# Matching a target band gap within crystals that contain tin

We search 11 crystals that contain tin for one with a band gap of 2.945 eV, within 0.100 eV, and calculate the band gap with PBEsol in CP2K 2026.2 for one candidate at a time. The following table collects the formation energy of the candidates from earlier calculations.

```
candidate       structure  formation energy (eV/atom)
Si4GeSnN8              Pm                       -0.71
CoIr3Sn4               R3                        0.18
BaSnPCl               R3m                       -1.19
TaCoSn       half-Heusler                       -0.18
Sr3SnTe4            Pm-3m                       -1.32
CuAuSn2             P-6m2                       -0.08
Ni2Pd2Si3Sn            Pm                       -0.45
MgSnO2              P-4m2                       -1.61
Sr2ZrSnS6           P-3m1                       -1.30
Ca2TiSnO6          P4/mmm                       -2.59
TiSn            NiAs type                       -0.08
```

Among crystals that contain tin, a higher formation energy mostly goes with a smaller band gap, according to earlier results. The search uses this to pick candidates.

Our first calculation, for TaCoSn, yields a band gap of 1.063 eV. Too low. We therefore turn to MgSnO2, whose formation energy is lower at -1.61 eV/atom, and obtain 0.000 eV. Against the rule of thumb, MgSnO2 takes us further from the target. The formation energy is clearly not all that counts, and we go on. To bring the value up, we take Ca2TiSnO6, a crystal with a lower formation energy of -2.59 eV/atom. The result is 2.959 eV. This is the crystal in question, and the search ends after three runs.